# Picking a crystal by effective electron mass from among crystals that contain indium

Our goal is to find, among 13 crystals that contain indium, a crystal with an effective electron mass of 0.22 mₑ, to within 0.01 mₑ. The effective electron mass is calculated with PBEsol in VASP, one candidate at a time.

Each candidate's band gap is already known from earlier calculations, and the table collects them:

```
candidate      structure  band gap (eV)
YSc2InN4            Pmm2          0.656
Al3InSbAsP2           Pm          0.635
Y2InN3              Pmmm          0.503
GaIn3S4               Pm          1.072
Sc2Ga3InN6            Pm          0.387
Sc3InN4           P2_1/m          0.777
YAl3Ga3InN8           Pm          1.885
AlGaIn2P4          P-42m          1.186
YAl4InN6            P3m1          1.519
ScIn5N6               Cm          0.432
Al3GaIn4As4P4         P1          0.926
In6MoO12             R-3          2.073
KInP2O7               C2          3.963
```

Among crystals that contain indium, earlier results show that a larger band gap mostly comes with a larger effective electron mass. This guides which candidate we try next.

The first candidate is GaIn3S4, which gives 0.26 mₑ. The result exceeds the target. The next choice, Sc3InN4, has a smaller band gap of 0.777 eV and gives 0.45 mₑ. Sc3InN4 doesn't follow the rule of thumb, since its result lies further from the target. So there is more to it than the band gap. Because the last value is too high, Sc2Ga3InN6 is chosen next for its smaller band gap of 0.387 eV, yielding 0.22 mₑ. This result is close enough to 0.22 mₑ, which makes it the crystal we were after.